This search targets a volume per atom of 10.85 Å³ (within 0.03 Å³) for WC (WC type) by varying the biaxial strain in the (0001) plane. All runs use PBE in SIESTA. For this question I was limited to 0, +1, +2 and +3 %.

I start at 0 % and obtain 10.57 Å³. At this point my result was too low. It is known that stretching a crystal usually gives it more volume, so the next setting I chose was +1 %, and it yielded 10.75 Å³. Drawing a straight line through the two most recent results, I place the target at about +1.6 %. The calculation at +2 %, the closest setting available, yields 10.92 Å³. Neither +1 % nor +2 % reaches 10.85 Å³ within the tolerance, although these neighbouring settings enclose it. I therefore report +2 %, whose result of 10.92 Å³ is the closest. From a linear interpolation between the two results, the target would be met at about +1.6 %.